**Finding the biaxial strain in the (11-20) plane that gives Cs4PbCl6 (R-3c) the right minimum direct gap**

To settle which biaxial strain in the (11-20) plane yields a minimum direct gap of 5.149 eV for Cs4PbCl6 (R-3c), within 0.008 eV, a series of HSEsol calculations was run in VASP. The geometry of each crystal came from an earlier relaxation with PBE, a method other than the one used for the values here. Because runs can only be performed at -2.4, -1.6, -0.8 and 0 %, the question comes down to choosing among these settings.

Starting at 0 %, the calculation returns 5.240 eV. The search began at the edge of the range, where the result turned out too high. That narrowed the options to settings on one side only, and the following run, with -0.8 %, gives 5.203 eV. On a linear estimate, the target lies at about -1.97 %. The nearest setting that can be used is -1.6 %, and it gives 5.164 eV. Since the last step was on course but too small, the next run is placed further along, at -2.4 %, and yields 5.122 eV. Settings -2.4 % and -1.6 % sit next to each other in the available range, and the target of 5.149 eV falls between their results. Neither is close enough to count, however. The best that can be offered is -1.6 %, which gives 5.164 eV, together with a linear estimate of about -1.89 % for where the target would be reached.